Using PBE in Quantum ESPRESSO 7.5, I calculate the density of 11 crystals of three elements one by one until one comes to 5.0 g/cm³, within 0.2 g/cm³.

The mean atomic mass is known for all candidates. The table below shows it.

```
candidate  structure  mean atomic mass (u)
In2TeN          R-3m                  92.8
RbTlF4        P4/mbm                  61.0
ScNbO4          P2/c                  33.6
LiPd2Bi      Heusler                 107.2
YAl3O6          C2/m                  26.6
RuPbS4          Cmmm                  72.8
MgFeO2        P4/mmm                  28.0
AgSbSe2       P4/mmm                  96.9
B4Sb3P         P-43m                  54.9
Ta2VN3         P-6m2                  75.8
Y3GaN4          P3m1                  49.1
```

Among crystals of three elements, earlier results show that a higher mean atomic mass mostly comes with a higher density. So I use the mean atomic mass to decide which candidate to try.

For MgFeO2, the first candidate, I get a density of 4.5 g/cm³.

Since the value is too low, I move to ScNbO4, whose mean atomic mass is higher at 33.6 u. The result is 4.7 g/cm³.

The last two results, joined by a straight line, point to a mean atomic mass of about 42.0 u. I pick Y3GaN4, the nearest remaining candidate with 49.1 u, which gives 4.9 g/cm³.

This is the crystal I was looking for, so the search ends after three runs.